Problem: at which biaxial strain in the (0001) plane does the band gap of MgZnSe2 (P3m1) reach 2.05 eV, to within 0.01 eV? We answer this with MS2 calculations in GPAW. The structures used here were not relaxed with the same method: they had been relaxed with PBEsol beforehand. Keep in mind that calculations are available only at -1, 0, +1 and +2 %, so the answer has to be one of these settings.

We start at 0 % and obtain 2.10 eV. Since the result lies above the target and a single run shows no trend, we add a run at +2 %. It gives 1.92 eV. The linear estimate through the last two runs is about +0.6 %. At +1 %, the nearest setting available, the result is 2.05 eV. The target is met within the tolerance, and the search is complete.